# Finding the biaxial strain in the (0001) plane that gives SnSeS (P3m1) a chosen band gap

At which biaxial strain in the (0001) plane does the band gap of SnSeS (P3m1) reach 0.63 eV, within 0.01 eV? Calculations with LDA in PySCF 2.15.1 answer this. Structural relaxation had been done earlier, with PBE+D3(BJ). Runs are possible at -1, 0, +0.5 and +1 %, and not at any setting in between.

The first run, at +1 %, gives 0.48 eV.
The first run used a setting at one end of the available range, and its result was too low. Only settings on one side of it remain, so the next run uses +0.5 %, which gives 0.53 eV.
The value moved toward the target without reaching it. Going further, to -1 %, gives 0.63 eV.
Since this falls within the tolerance, the search is complete after three runs.